The question is which strain along [0001] under uniaxial stress brings the volume per atom of Si7PbC8 (P3m1) to 11.952 Å³, within 0.010 Å³. It is answered by GFN1-xTB calculations carried out with tblite 0.8.0. Runs are available at -3, -2, -1 and 0 % and at no intermediate or further settings.

The first calculation is done at -1 % and gives 11.868 Å³.

So far the result is too low. From physics, stretching a crystal usually gives it more volume. Accordingly, 0 % was run next, and it gave 11.948 Å³.

This is sufficiently close to the target of 11.952 Å³, so the search ends after two runs.